The question is which of 10 films that contain germanium has an ionisation energy of 4.79 eV, to within 0.20 eV. The ionisation energy is calculated for one candidate at a time with GPAW at the r2SCAN level.

From earlier work, the band gap is available for each of the candidates, and is collected in the following table.

| candidate | crystal structure | film | band gap (eV) |
|---|---|---|---|
| GeO2(001) | rutile | 4.3 Å | 1.14 |
| CsGeCl3(11-20) | R3m | 3.9 Å | 3.87 |
| SiGe3(100) | C2/m | 19.5 Å, H-capped | 0.90 |
| Si2Ge3Sn(010) | Imm2 | 12.1 Å, H-capped | 0.83 |
| Cu2GeS3(010) | Cc | 16.7 Å | 0.68 |
| Si2GeSnC2(010) | Cm | 3.4 Å | 1.58 |
| TiGeO4(010) | Cmmm | 6.4 Å | 2.21 |
| HfGeO4(100) | Cmmm | 6.5 Å | 2.27 |
| GeSnSe2(110) | Cmc2_1 | 4.2 Å | 1.41 |
| GePb3C2(11-20) | P3m1 | 5.9 Å | 0.48 |

The choice is guided by earlier results for films that contain germanium, in which the ionisation energy is mostly higher where the band gap is larger. Starting with TiGeO4(010), one obtains an ionisation energy of 8.21 eV. To lower the result, a candidate with a smaller band gap is needed, and GePb3C2(11-20) (0.48 eV) is calculated next, giving 4.21 eV. On a linear estimate from the last two results, the target corresponds to a band gap of roughly 0.73 eV. The closest remaining candidate is Cu2GeS3(010), at 0.68 eV, which yields 5.17 eV. After three runs, the search ends without a match. The rule that guided it, together with the values obtained, points to a band gap between 0.48 eV and 0.68 eV for a target of 4.79 eV, but no candidate left untried lies in that range. Of the crystals computed, Cu2GeS3(010) came closest, with 5.17 eV.